Search among point defects in crystals that contain nitrogen for a target defect formation energy

The aim is to find, among 8 point defects in crystals that contain nitrogen, one with a defect formation energy of 4.88 eV, within 0.10 eV. Candidates are calculated one at a time with PBE in VASP 6.6.1. From earlier calculations, the outward shift of the neighbours is known for every candidate:

| candidate | crystal structure | defect | mean outward shift of neighbours (Å) |
|---|---|---|---|
| AlGa3In2N6 | Pm | In-on-Ga antisite (site 1 of 3), cell of 24 atoms | 0.1 |
| V3CN2 | P-3m1 | C vacancy, cell of 23 atoms | 0.1 |
| ScTi3N4 | Pm-3m | N vacancy (next to 2 Sc and 4 Ti), cell of 31 atoms | 0.1 |
| Cr2W2CN | P4mm | Cr-on-W antisite (next to 1 C and 4 N), cell of 24 atoms | 0.0 |
| Mg4Si3SnN8 | C2 | Mg-on-Si antisite (site 2 of 2), cell of 32 atoms | 0.3 |
| Al3GaIn2N6 | P3m1 | N vacancy (site 6 of 6), cell of 35 atoms | -0.1 |
| ScV4N5 | P4/mmm | V vacancy, cell of 29 atoms | 0.1 |
| Sc3TiN4 | Pm-3m | Ti-on-Sc antisite, cell of 32 atoms | -0.1 |

The choice is guided by earlier results for point defects in crystals that contain nitrogen: those with a larger outward shift of the neighbours mostly have a higher defect formation energy.

1. The first candidate is the Ti-on-Sc antisite in Sc3TiN4, with a defect formation energy of 0.32 eV.
2. The Mg-on-Si antisite in Mg4Si3SnN8 follows, as its outward shift of the neighbours of 0.3 Å is larger and the last result was too low. The result is 4.92 eV.

That value lies within the tolerance, and the search among crystals ends here after two runs.